Among 12 films with (100) faces that contain oxygen, a crystal with an ionisation energy of 4.10 eV within 0.10 eV is sought. The ionisation energy is calculated for one candidate at a time, with r2SCAN in the unnamed plane-wave code. For each candidate, the mean nearest-neighbour distance has been obtained in earlier calculations. The values are as follows.

```
candidate,crystal structure,film,mean nearest-neighbour distance (Å)
Zn2GaNO2(100),Cmc2_1,9.6 Å,1.9087
GeO2(100),rutile,17.7 Å,1.8599
SrZnO2(100),Pnma,8.7 Å,2.0280
ZnO(100),P4_2/mnm,8.3 Å,1.8864
ZrGeO4(100),C2/m,11.2 Å,1.8533
Sr2TiSnO6(100),I4/m,5.6 Å,2.0068
SnO2(100),rutile,14.5 Å,2.0382
NbAlO4(100),P2_1,14.6 Å,1.8744
LaTaSi2O8(100),I-4m2,3.4 Å,1.7175
Sc2O3(100),C2/m,11.3 Å,2.0434
Sr2TiO4(100),I4/mmm,9.7 Å,2.0930
ZnGeO3(100),Pnma,10.1 Å,1.8723
```

Earlier results for films with (100) faces that contain oxygen show that those with a larger mean nearest-neighbour distance mostly have a lower ionisation energy. For films with (100) faces that contain oxygen, this is used to guide the choice. A value of 6.91 eV is calculated for the first candidate, LaTaSi2O8(100). With the result too high, ZnO(100) is calculated next, as its mean nearest-neighbour distance of 1.8864 Å is larger. The value obtained is 5.68 eV. A larger mean nearest-neighbour distance is sought because the last value is too high. The candidate Sr2TiSnO6(100) (2.0068 Å) is taken and gives 5.64 eV. As the last value lies above the target, Sr2TiO4(100), with a larger mean nearest-neighbour distance of 2.0930 Å, follows. It yields 4.12 eV. This is the crystal that was looked for. The search is concluded after four runs.